### Finding a target electron affinity in single layers

Which of 12 single layers has an electron affinity of 4.26 eV, within 0.04 eV? We calculate the electron affinity one candidate at a time with PBE in VASP. The table lists the band gap of each candidate from earlier calculations.

```
candidate	band gap (eV)
MoS3	1.1
La2Se2O	0.3
PbBr2	2.7
InCuTe2	0.6
ScInBiSbTe6	0.2
Zr2TeSe3	0.3
PbCl2	3.1
S3Br	0.2
Hg2Br3Cl	3.0
ZrTiSe2S2	0.0
Hf6TeSeS10	0.7
Bi3Sb3Se8S	0.6
```

Earlier results show a trend for single layers. A larger band gap usually comes with a smaller electron affinity. We choose candidates with this in mind. First candidate: S3Br, with 5.07 eV. Above target. Hg2Br3Cl has a larger band gap, 3.0 eV, and gives 4.34 eV. The value is above the target. We move to a larger band gap and try PbCl2 (3.1 eV), which gives 4.27 eV. This crystal fits, and the search is done after three runs.